# Finding the biaxial strain in the (0001) plane that gives BeCdSeS (P3m1) a target band gap

We look for the biaxial strain in the (0001) plane at which BeCdSeS (P3m1) has a band gap of 1.694 eV, within 0.020 eV, using G0W0@PBE calculations in VASP 6.6.1. Before these calculations, the crystal structures had been relaxed with PBEsol. Calculations are available only at the following settings: -2.25, -1.5, -0.75 and 0 %.

We start at 0 % and obtain 2.060 eV. Starting at an extreme setting gave a value above the target. The remaining candidates therefore all lie on one side, and -1.5 % is tried next. The result is 1.832 eV.

Drawing a straight line through the last two results puts the target near -2.41 %. At the nearest setting, -2.25 %, the result is 1.691 eV. That falls within the tolerance, which ends the search. It took three runs in total.